For Li2CN2 (I4/mmm), the share of N replaced by P giving a volume per atom of 14.3 Å³ within 0.6 Å³ is located with PET-OMat-S calculations in UPET 0.3.1. The settings available for runs are limited to 0, 25, 50, 75 and 100 %.

A first run is made at 75 %, giving 20.8 Å³. The value is too high. To find which way to go, a run at 50 % is made, giving 18.6 Å³.

A straight line through the last two runs reaches the target at about 1 %. The nearest available setting is 0 %, which gives 11.9 Å³. Linear estimation from the last two runs gives about 18 %. The run is made at 25 %, the closest available, with the result 14.7 Å³. This result lies within the tolerance of the target value, so no further runs were made.